For Li2ZrO3 (C2/c), we look for the biaxial strain in the (001) plane that gives a strain normal to the plane of -0.83 % within 0.20 %. The strain normal to the plane is calculated with rigid-ion Morse, using LAMMPS 22 Jul 2025. The available settings are -3, -1.5, +1.5 and +3 %. Values between them cannot be run.

We start at +3 %. The result is -1.72 %. At this point the result is too low. It is known that a crystal that is stretched in a plane usually gets thinner across it. Applying this, the next setting is +1.5 %, and the run gives -0.87 %. No further runs are needed, because this value is within the tolerance. In total, the search took two runs.